# Tuning the volume per atom of ScNbS4 (P2/m) by changing the biaxial strain in the (100) plane

Suppose we need the volume per atom of ScNbS4 (P2/m) to be 20.03 Å³, to within 0.04 Å³. At which biaxial strain in the (100) plane does that happen? Calculations with PBE+D3(BJ) in VASP 6.6.1 can tell us. Keep in mind that runs can only be done at the following settings: 0, +0.75, +1.5 and +2.25 %.

Our first try is at 0 %, and it gives 19.81 Å³. So far the value is too low. Since stretching a crystal usually gives it more volume, the next setting should lie on the side this points to, so we try +0.75 %. It gives 20.05 Å³. Since this lies within the tolerance, no further runs are needed.